Goal: the biaxial strain in the (10-10) plane at which Al2GaN3 (P-3m1) has a minimum direct gap of 3.76 eV, within 0.03 eV. Calculations with PBEsol in FLEUR MaX-R8.1. Runs are possible only at 0, +1.2, +2.4 and +3.6 %.

Run 1, at 0 %, gives 3.96 eV.

Since the first run already sat at an end of the range and came out too high, the search can only move the other way. +2.4 % gives 3.52 eV.

A straight line through the last two runs reaches the target near +1.1 %. The nearest available setting is +1.2 %, which gives 3.74 eV.

This is within tolerance, and the search ends after three runs.